The question is which of 15 crystals of space group P3m1 reaches a Debye temperature of 304.2 K, within 10.0 K. Candidates are calculated one after another using MACE-MPA-0 in MACE. Each candidate and its mean nearest-neighbour distance, computed earlier:

| candidate | mean nearest-neighbour distance (Å) |
|---|---|
| LaEuO3 | 2.3997 |
| Ti2NbCN2 | 2.1296 |
| CaZn2SbAs | 2.7170 |
| NiIrRu2 | 2.5999 |
| HfTiCN | 2.2099 |
| VMoSiC | 2.2268 |
| In3SbP2 | 2.6174 |
| Si11Sn | 2.3958 |
| Mg4TeSe2S | 2.5931 |
| NiPdSi | 2.3475 |
| Al2Ga3InSb6 | 2.6976 |
| AlGaSbP | 2.4812 |
| Hf2NbC2N | 2.2628 |
| NbMoN | 2.1275 |
| VMnAsP | 2.3606 |

For crystals of space group P3m1, earlier calculations found a lower Debye temperature mostly where the mean nearest-neighbour distance is larger. The next candidate is picked on that basis.

The first candidate is HfTiCN. Its Debye temperature comes out as 555.1 K. That is too high, so the next candidate should have a larger mean nearest-neighbour distance: AlGaSbP, with 2.4812 Å, which gives 311.0 K. Found after two runs: this crystal is within the tolerance of the target value.